Among 9 films with (110) faces that contain gold, the target is a surface energy of 0.324 J/m² to within 0.020 J/m². Calculations use PBE in GPAW and treat one candidate at a time. For each candidate, the mean nearest-neighbour distance is known from earlier calculations:

```
candidate,crystal structure,film,mean nearest-neighbour distance (Å)
AgAu(110),P4/mmm,4.1 Å,2.89
LuInAu2(110),Heusler,9.8 Å,2.97
MnAlAu2(110),Heusler,4.5 Å,2.74
ScAuGe(110),half-Heusler,4.4 Å,2.66
CoAuSi2(110),Pmc2_1,9.0 Å,2.31
CrAu4(110),I4/m,9.2 Å,2.82
AuPt(110),P4/mmm,8.0 Å,2.81
InAu(110),P4/mmm,13.4 Å,2.98
Ga2Au(110),antifluorite,4.4 Å,2.68
```

The search draws on a trend seen earlier for films with (110) faces that contain gold: a larger mean nearest-neighbour distance mostly comes with a lower surface energy. The first candidate is ScAuGe(110), with a surface energy of 1.204 J/m². Too high. Next is InAu(110), whose mean nearest-neighbour distance is larger at 2.98 Å. Result: 0.315 J/m². This crystal fits the requirement within the tolerance, which completes the search after two runs.